**Selecting from crystals of three elements by effective hole mass**

Task: among 14 crystals of three elements, find one whose effective hole mass is 1.843 mₑ, within 0.100 mₑ. Candidates are computed one after another. We use LDA in VASP 6.6.1. The crystal structures were relaxed beforehand with PBEsol.

The band gap of every candidate is known from earlier calculations. It is shown below.

```
candidate  structure  band gap (eV)
ZrHf3S8        I-42m            0.9
AlInO3           R3c            2.4
CaPbS2          R-3m            1.5
HfSnO4        P2_1/m            2.7
Hf2CO6            C2            3.9
Li8Te3S        Pm-3m            2.2
ZrGeO4        P2_1/c            2.5
Zn3HgS4           Cm            1.0
Ga5CuS8        P-42m            0.9
Ba2Hf7S16        R-3            1.4
Ta2Zn2O7       Fd-3m            1.6
HfMoO5          C2/m            1.9
TaNbO5        Pmn2_1            2.0
ZnCd3Te4        P3m1            0.6
```

Among crystals of three elements, a larger band gap mostly goes with a larger effective hole mass. Earlier results show this. We use it to pick the next candidate.

First candidate: Li8Te3S, with an effective hole mass of 0.484 mₑ. The value is too low. We choose Hf2CO6, whose band gap is larger, at 3.9 eV. It returns 2.774 mₑ. The result lies above the target. So we move to a smaller band gap. HfSnO4, with 2.7 eV, gives 1.875 mₑ. The result meets 1.843 mₑ. So this crystal is the answer.